Finding the biaxial strain in the (001) plane at which Co3Cu3Sn2 (Amm2) reaches a given volume per atom

Consider Co3Cu3Sn2 (Amm2). Calculations with PBEsol in VASP are used to find the biaxial strain in the (001) plane at which its volume per atom equals 12.916 Å³, to within 0.020 Å³. Only the settings -4.5, -3, -1.5 and 0 % are open to calculation, so the search proceeds over this list alone.

A first calculation at -3 % yields 12.571 Å³. So far the value is too low. Since stretching a crystal usually gives it more volume, the next setting should lie on the side that corrects this, and we therefore try -1.5 %, which gives 12.729 Å³. If the last two results are joined by a straight line, the target falls at about +0.3 %. We calculate at 0 %, the available setting nearest to it, and get 12.906 Å³. The result is within the tolerance of the target, so we stop here, having made three runs.